# Searching crystals of space group P4/nmm for a desired density

Using PBEsol in VASP 6.6.1, we went through 14 crystals of space group P4/nmm one candidate at a time, looking for one with a density of 12.297 g/cm³, within 0.400 g/cm³.

The table below gives the mean atomic mass of each candidate, which is known beforehand.

| candidate | mean atomic mass (u) |
|---|---|
| ZrRuN | 69 |
| FeCoPtMo | 101 |
| TaNbN | 96 |
| NiPtGe | 109 |
| ZrPbN2 | 82 |
| CoAg | 83 |
| Mn2Ni | 56 |
| CeRuSi | 90 |
| Lu2BiP | 147 |
| MgGaN | 36 |
| Na2NdBiSb | 104 |
| LiAlSi | 21 |
| LiFeAs | 46 |
| LiBeAs | 30 |

We are guided by earlier results for crystals of space group P4/nmm, in which a higher mean atomic mass mostly came with a higher density.

Calculating LiBeAs first, we find a density of 3.550 g/cm³.

The result falls short of the target, which points to a higher mean atomic mass. We therefore take NiPtGe (109 u) and obtain 13.465 g/cm³.

A straight line through the last two results puts the target at a mean atomic mass of about 100 u. Of the candidates left, FeCoPtMo comes nearest, with 101 u, and it gives 13.017 g/cm³.

The last two results, joined by a straight line, suggest a mean atomic mass of about 88 u. Among the remaining crystals, CeRuSi with 90 u is closest. Its result is 7.780 g/cm³.

Drawing a straight line through the last two points, we expect the target at a mean atomic mass of roughly 99 u. TaNbN, at 96 u, is the nearest of those remaining and gives 12.396 g/cm³.

The result falls within the tolerance, so this is the crystal the search was after.